Using PBEsol in GPAW 26.7.0, we search for the strain along [001] under uniaxial stress at which the band gap of InP (zinc blende) equals 0.563 eV within 0.005 eV. At present, runs can be done only at 0, +0.8, +1.6 and +2.4 %.

Starting at 0 % gives 0.591 eV. Result of the first run: too high, at the end of the range of settings. The search therefore continues on the one remaining side, with +0.8 %, which gives 0.561 eV. That lies within tolerance of the target of 0.563 eV. The search ends after two runs. Between the runs, linear interpolation places exactly 0.563 eV at about +0.747 %.